The aim is to find a crystal among 11 crystals of three elements whose Young's modulus is 183.0 GPa, accurate to 5.0 GPa. Candidates are run one at a time with r2SCAN in VASP 6.6.1. Earlier calculations provide the volume per atom for every candidate, shown here.

```
candidate         structure  volume per atom (Å³)
CaSnPb2              P4/mmm                 28.84
Mg2SeS                 P3m1                 24.33
NbPbO3     cubic perovskite                 13.37
TiAlNi2             Heusler                 12.50
MgHg3Te4              P-43m                 35.08
Si2GeSn                Fmm2                 25.39
SnPb3S4                Cmmm                 26.16
Mg3AsP                 Pmm2                 22.76
ZrPtGe         half-Heusler                 19.58
Al4Ni3Ag             P4/mmm                 12.79
CdSiP2                I-42d                 21.23
```

In earlier work on crystals of three elements, the Young's modulus has generally been lower where the volume per atom is larger, so we pick candidates with that in mind. For Mg2SeS, the first candidate, the calculated Young's modulus is 51.7 GPa. Since the value is too low, a crystal with a smaller volume per atom comes next. That is TiAlNi2, at 12.50 Å³, and it yields 194.8 GPa. The last two results, taken on a straight line, reach the target at a volume per atom of approximately 13.48 Å³. The candidate closest to this value is NbPbO3 (13.37 Å³), for which the result is 117.3 GPa. The result is too low. Choosing a smaller volume per atom, we take Al4Ni3Ag, whose volume per atom is 12.79 Å³, and get 182.2 GPa. That matches the target of 183.0 GPa, and the search stops after four runs.